The question is which biaxial strain in the (001) plane brings the maximum zone-centre phonon frequency without LO shift of Zn2CdO3 (Imm2) to 545.4 cm⁻¹, within 0.5 cm⁻¹. Runs with PET-MAD-S 1.6 in UPET 0.3.1 are used to find it. Only the settings -1.5, -0.75, 0, +0.75 and +1.5 % are accessible in the calculations.

Starting at +0.75 %, the calculation returns 540.5 cm⁻¹. The first value falls below the target. A second run at 0 % is needed to find the direction, and it gives 542.8 cm⁻¹. A straight line through the last two runs reaches the target at about -0.85 %. The nearest available setting is -0.75 %, which gives 545.1 cm⁻¹. This value is within the tolerance. The search ends after three runs.